The goal is to find, among 10 crystals of the Cu3Au type that contain boron, one with a lattice parameter a of 3.32 Å to within 0.03 Å. We compute the lattice parameter a candidate by candidate, using PBE in VASP.

Each candidate comes with a known mean atomic mass:

```
candidate  mean atomic mass (u)
SrB3                         30
BSe3                         62
BO3                          15
Si3B                         24
BaB3                         42
NaB3                         14
Ir3B                        147
Rh3B                         80
BP3                          26
Ag3B                         84
```

Going by earlier results for crystals of the Cu3Au type that contain boron, those whose mean atomic mass is higher mostly have a lattice parameter a that is larger. That steers the next pick.

We start with Rh3B, whose lattice parameter a comes out as 3.69 Å.

The value is too high. A crystal with a lower mean atomic mass is taken next, SrB3 (30 u), and gives 3.84 Å.

So SrB3 is a step the wrong way, which tells us there's more to this than the mean atomic mass. Since the result is too high, NaB3 is chosen next for its lower mean atomic mass of 14 u, and it gives 3.30 Å.

So this is the crystal we were looking for.